This memo reports a search among 10 crystals of space group R-3c that contain oxygen for one with a minimum direct gap of 4.395 eV, to within 0.200 eV. Candidates are calculated one after another with SCAN using VASP. Prior to the calculations, each structure was relaxed with PBE. Known values of mean atomic mass for all candidates are given in the following table.

| candidate | mean atomic mass (u) |
|---|---|
| KBiO3 | 59.2 |
| AgNO3 | 34.0 |
| MgCO3 | 16.9 |
| Sr4HfO6 | 56.8 |
| HfPb4O6 | 100.3 |
| Ba4HfO6 | 74.9 |
| Ga2O3 | 37.5 |
| YAlO3 | 32.8 |
| Y2O3 | 45.2 |
| Al2O3 | 20.4 |

Within crystals of space group R-3c that contain oxygen, the mean atomic mass and the minimum direct gap have tended to move in opposite directions: those with a higher mean atomic mass mostly have a smaller minimum direct gap. This informs the choice. Starting with Al2O3 gives a minimum direct gap of 6.588 eV. With the result too high, the search moves to Y2O3, whose mean atomic mass is 45.2 u, a higher value. It yields 5.079 eV. Drawing a straight line through the last two points places the target near a mean atomic mass of 56.4 u. Sr4HfO6 (56.8 u) is nearest among those left and gives 4.260 eV. Target of 4.395 eV met. This crystal is the one the search was after.